The biaxial strain in the (0001) plane is varied until the calculated band gap of HfSeS (P3m1) comes within 0.010 eV of 1.351 eV. All runs use HSE06 in VASP 6.6.1. The structures used here had been relaxed previously with a separate method, PBE+D3(BJ). Results may be obtained at 0, +0.5, +1 and +1.5 %, but not at intermediate or other settings.

A first calculation at +1 % gives a value of 1.383 eV. The result exceeds the target, but one run does not indicate the direction of change. A second run at +1.5 % gives 1.410 eV. Drawing a straight line through the two latest results gives about +0.41 % for the target. The run is made at +0.5 %, the nearest available setting, and yields 1.323 eV. The target value, 1.351 eV, falls between the results for +0.5 % and +1 %, which are neighbouring settings. Neither result lies within the tolerance, and the search therefore found no suitable setting. The setting +0.5 % comes closest, with 1.323 eV, and a linear estimate places the target near +0.73 %.